The question for this entry: at which strain along [001] under uniaxial stress does the transverse strain of NaLiAsPN4 (I-4) reach 0.3 %, within 0.1 %? We answer it with PBEsol calculations in VASP. Only -1.5, -0.75, +0.75 and +1.5 % are available as settings for a run.

Starting point: +1.5 %, which gives -0.5 %. The current result is too low. It helps to recall that a crystal that is stretched in one direction usually shrinks across it. Following that, we moved to +0.75 %, with a result of -0.2 %. From the last two runs, a straight line predicts the target at roughly -0.50 %. The nearest setting on offer is -0.75 %. It yields 0.2 %. This is close enough to the target of 0.3 %, and the search stops after three runs.